For Na4H3F (Pm-3m), I need the strain along [110] under uniaxial stress that brings the volume per atom to 13.398 Å³, within 0.008 Å³. The runs use PBEsol in Quantum ESPRESSO. Runs are possible at -1, -0.5, 0, +0.5 and +1 % only.

I begin with 0 % and get 13.360 Å³. So far the result is too low. I know that stretching a crystal usually gives it more volume. That points to +1 %, and there I got 13.442 Å³.

The last two points, joined by a straight line, put the target near +0.46 %. Closest available: +0.5 %. It gives 13.401 Å³. That is within the tolerance, so I stop here.